## Finding the biaxial strain in the (0001) plane that gives HgSe (P3_221) a wanted minimum direct gap

For HgSe (P3_221), we look for the biaxial strain in the (0001) plane that brings the minimum direct gap to 0.810 eV, within 0.004 eV. Each setting is calculated with r2SCAN+D3(BJ), using VASP. The crystal structures were relaxed beforehand with PBE+D3(BJ), a different method from the one used for these values. The calculations are limited to -1, -0.5, 0, +0.5 and +1 %, and no other settings are possible.

We start at 0 % and obtain 0.852 eV. Too high. One run alone does not tell which way to move, so a second run follows at +0.5 %, giving 0.873 eV.

Drawing a straight line through the last two points puts the target near -1.00 %. We run at -1 %, the closest setting, and get 0.810 eV. With this, the target 0.810 eV is met within the tolerance. The search is complete.